For Na2Se (antifluorite), the goal is a band gap of 4.705 eV within 0.010 eV, and TASK calculations in GPAW 26.7.0 are used to find the pressure that achieves it. The crystal structures used here had been relaxed beforehand with a different method, PBEsol. Runs were possible at 0, 1, 2 and 3 GPa and at no other settings, which limits the question to these points.

The search opens with a run at 3 GPa, which gives 4.856 eV. With the first run at a limit of the range and its value too high, the search could move in one direction only. It turned next to 1 GPa, and the result was 4.702 eV. With 4.702 eV at 1 GPa, the target of 4.705 eV is met, and the search ends after two runs.